Finding the strain along [11-20] under uniaxial stress that gives MgZn5O6 (P-3m1) a chosen mean nearest-neighbour distance

The question here is which strain along [11-20] under uniaxial stress brings the mean nearest-neighbour distance of MgZn5O6 (P-3m1) to 2.107 Å within 0.001 Å. It is answered with PET-OMAD-S calculations in UPET 0.3.1. The choice is limited to -3, -2, -1 and 0 %, because runs were possible only at these settings.

The search begins at 0 %, and the result there is 2.125 Å. Up to this point the value was too high. It is known that stretching a crystal usually moves its atoms apart, so the search moved to -2 % and obtained 2.107 Å. This is within the tolerance, so the search ended after two runs.